Volume per atom of CoCuPt (P3m1) as a function of biaxial strain in the (0001) plane

Sought: the biaxial strain in the (0001) plane that gives CoCuPt (P3m1) a volume per atom of 12.95 Å³ ± 0.03 Å³. Method: MACE-MPA-0. Program: MACE 0.3.16. Calculations are available only at -1.6, -0.8, 0, +0.8 and +1.6 %.

An initial calculation at 0 % gives 13.25 Å³.
It is known that stretching a crystal usually gives it more volume. As the value so far is too high, the search continued with −0.8 %. The result was 13.11 Å³.
By a linear estimate from the two latest runs, the target lies at about −1.71 %. The run is made at −1.6 %, the nearest possible setting, and gives 12.97 Å³.
The deviation from the target 12.95 Å³ is within the tolerance, so the search stops here.

The table below gives every run in chronological order.

```json
[
  {"strain (%)": 0, "volume per atom (Å³)": 13.25},
  {"strain (%)": -0.8, "volume per atom (Å³)": 13.11},
  {"strain (%)": -1.6, "volume per atom (Å³)": 12.97}
]
```